**Adjustment of the band gap of Si2N2O (Cmc2_1) by pressure**

The aim is to determine the pressure for which Si2N2O (Cmc2_1) attains a band gap of 6.91 eV, within a tolerance of 0.04 eV. The calculations are carried out in GPAW 26.7.0 with HSE06@PBE. The calculations start from structures that had already been relaxed at the PBEsol level. Calculations are available only at the following settings: 0, 4, 8 and 12 GPa.

A first calculation at 8 GPa returns 7.00 eV.

As the result exceeds the target and the direction of change is not yet known, a further run follows at 0 GPa, giving 6.50 eV.

With the target enclosed by the runs at 0 GPa and 8 GPa, the following calculation is made at the intermediate setting 4 GPa, giving 6.81 eV.

Between the neighbouring settings 4 GPa and 8 GPa the result passes the target of 6.91 eV, but neither setting comes within the tolerance. The setting 8 GPa gives the closest value, 7.00 eV. Interpolating linearly, the target would be reached at roughly 6.1 GPa.